**A search among crystals that contain barium for a wanted Young's modulus**

There are 13 crystals that contain barium to choose from. The aim is a Young's modulus of 104.06 GPa, within 10.00 GPa. Candidates are calculated one after the other with PBEsol in VASP 6.6.1.

We begin with known results. Earlier calculations provide the formation energy of each candidate, as listed below.

| candidate | formation energy (eV/atom) |
|---|---|
| BaSrZrTiO6 (F-43m) | -3.3113 |
| BaPdTe (I4_1md) | -1.1984 |
| BaCaTi2O6 (Fm-3m) | -3.1975 |
| BaSr2O3 (Cmcm) | -2.6973 |
| Ba2ZrNbO6 (Fm-3m) | -3.1728 |
| BaNa4S2Cl2 (P4/mmm) | -1.4435 |
| BaSrBiCl (P4/mmm) | -1.4956 |
| Ba2ZrTiO6 (Fm-3m) | -3.3099 |
| BaNaF3 (cubic perovskite) | -3.2952 |
| BaHf2PbO6 (Pmm2) | -3.0700 |
| Ba3Al3SiGe2H3 (R3) | -0.5480 |
| Ba4SeO3 (Pm-3m) | -2.2007 |
| BaCa2AsP (P4mm) | -1.0017 |

Earlier results for crystals that contain barium show a pattern. Those with a higher formation energy mostly have a lower Young's modulus. This guides the choice of candidates. First, BaNa4S2Cl2 is calculated. Its Young's modulus is 20.03 GPa. The result lies below the target. We therefore turn to a crystal with a lower formation energy: Ba4SeO3, at -2.2007 eV/atom. Its value is 81.55 GPa. A straight line through the last two results puts the target at a formation energy of about -2.4778 eV/atom. Of the remaining candidates, BaSr2O3 comes nearest, at -2.6973 eV/atom. It gives 104.81 GPa. This is the crystal we were looking for.